Question: which of 13 crystals that contain antimony has a minimum direct gap of 0.53 eV, within 0.04 eV? We calculate the minimum direct gap one candidate at a time, using r2SCAN in the unnamed plane-wave code.

The formation energy of every candidate is already known from earlier calculations. Here they are.

\begin{tabular}{lrr}
\hline
candidate & structure & formation energy (eV/atom) \\
\hline
Zr2SbAs3S12 & Pm & -0.5682 \\
Hf2AlPt2Sb & I-42d & -1.1152 \\
Zn2SiGeSb4 & I-4 & -0.0377 \\
InAlSb2 & R3m & -0.2411 \\
Sr4RhSbO8 & C2/m & -2.4140 \\
AlGa3Sb4 & P-4m2 & -0.2377 \\
Al2GaIn2Sb5 & R3m & -0.2293 \\
GaSb & wurtzite & -0.2218 \\
AlGa2InSb4 & R3m & -0.2266 \\
Al6Sb5P & Pmm2 & -0.3179 \\
AlIn3Sb3As & R3m & -0.2739 \\
Al5Sb3P2 & R3m & -0.3733 \\
Ga2SbAs & P-4m2 & -0.3094 \\
\hline
\end{tabular}

The choice is guided by earlier results for crystals that contain antimony. They show that a higher formation energy mostly comes with a smaller minimum direct gap.

The first candidate is AlGa3Sb4. Its minimum direct gap comes out as 0.69 eV.

Too high. We move to a higher formation energy and try Zn2SiGeSb4 (-0.0377 eV/atom). The result is 0.50 eV.

This crystal matches the target within the tolerance. The search is done.